Which pressure gives SrZn2Ge2 (I4/mmm) the wanted mean nearest-neighbour distance

At which pressure does SrZn2Ge2 (I4/mmm) have a mean nearest-neighbour distance of 2.687 Å, within 0.001 Å? The calculations below, done with PBEsol in SIESTA, answer this. The setup allows runs at 0, 0.5, 1 and 1.5 GPa and at no other settings.

I started at 0 GPa, which gives 2.708 Å. The value so far is too high. Since pressure usually brings the atoms closer together, the next run was 1 GPa, which gave 2.694 Å. The last two runs give a linear estimate of about 1.50 GPa. The next run is at 1.5 GPa, the nearest setting, and gives 2.687 Å. That is close enough to 2.687 Å, so no further runs are needed.